Search among crystals of space group Pmm2 that contain niobium for a given bulk modulus

Goal: among 14 crystals of space group Pmm2 that contain niobium, find one with a bulk modulus of 96.4 GPa within 5.0 GPa. The bulk modulus is computed with PET-OMAD-S in UPET for one candidate after another.

From earlier calculations I already have the formation energy of every candidate. They are listed here.

```
candidate    formation energy (eV/atom)
HfNbSiGe                        −0.4583
TaNb3Bi2P2                      −0.2774
MgHf2Nb                          0.1812
Ti3NbSi2Ge2                     −0.5022
Ti2Nb2Si3Ge                     −0.4798
TaNbP2                          −1.0674
HfNb2MoAs4                      −0.6971
TaNb2VAs2P2                     −0.8416
ZrNbN2                          −1.4732
TaNb5P6                         −1.0833
ZrNb3Si4                        −0.4676
TaNb3BiAsP2                     −0.5789
ZrNbSiGe                        −0.5046
TaNbW2C2N2                      −0.7495
```

Earlier results for crystals of space group Pmm2 that contain niobium show that those with a higher formation energy mostly have a lower bulk modulus. This relation guides the choice among the candidates.

The first calculation, for Ti3NbSi2Ge2, gives a bulk modulus of 142.4 GPa. Above the target, so next comes HfNbSiGe, whose formation energy is higher at −0.4583 eV/atom. It gives 135.0 GPa. Since the result is above the target, I picked a crystal with a higher formation energy: TaNb3Bi2P2, at −0.2774 eV/atom. It gives 147.8 GPa. With TaNb3Bi2P2 the result moved away from the target. So formation energy alone does not settle it, and I continue. Since the result is above the target, I picked a crystal with a higher formation energy: MgHf2Nb, at 0.1812 eV/atom. It gives 93.2 GPa. The result meets the target value 96.4 GPa, so this is the crystal I was looking for.